### The volume per atom across crystals of two elements and how to hit a target

Using the unnamed code with PBE, we calculate the volume per atom of 12 crystals of two elements one at a time until one comes within 1.00 Å³ of 12.68 Å³. We already know the mean atomic mass of each candidate, collected in the table below.

```
candidate  structure  mean atomic mass (u)
Cs2Ga         P6/mmm                111.85
TiC        rock salt                 29.94
ZnTl2         rutile                158.05
Si3As          Fm-3m                 39.79
Ta3I2         P6/mmm                159.33
CdP             Cmcm                 71.69
GaAs2       P6_3/mmc                 73.19
Ge7Sn          P-4m2                 78.39
RbZn2         P6/mmm                 72.08
MnSe       rock salt                 66.95
Bi4O            R-3m                170.38
PtSe2           Pnnm                117.67
```

The choice is guided by earlier results for crystals of two elements: those whose mean atomic mass is higher mostly have a volume per atom that is larger. Our first calculation, for ZnTl2, yields 30.20 Å³. Too high, so a lower mean atomic mass is called for. The next choice is Ge7Sn, at 78.39 u, and it yields 25.41 Å³. With the result above the target, we try TiC, whose mean atomic mass of 29.94 u is lower. Its result is 10.17 Å³. A linear estimate from the last two results points to a mean atomic mass near 37.92 u. The nearest remaining candidate is Si3As, at 39.79 u, which yields 15.87 Å³. The search ended without a match. Going by the results so far and the rule that guided the search, the wanted crystal should have a mean atomic mass between 29.94 u and 39.79 u, but none of the untried candidates falls in that range. The closest result was that of TiC, at 10.17 Å³.